Problem: for Si (diamond), which share of Si replaced by C brings the shear modulus to 305 GPa within 20 GPa? Each trial is a PET-OMAD-S calculation in UPET 0.3.1. The search is restricted to 0, 62.5, 87.5 and 100 %, since no other settings can be run.

The first run, at 100 %, gives 471 GPa. An end setting was used first and its value is too high. Only one side is left to search, and 87.5 % comes next, with 310 GPa. This is within the tolerance, and the search stops here, after two runs.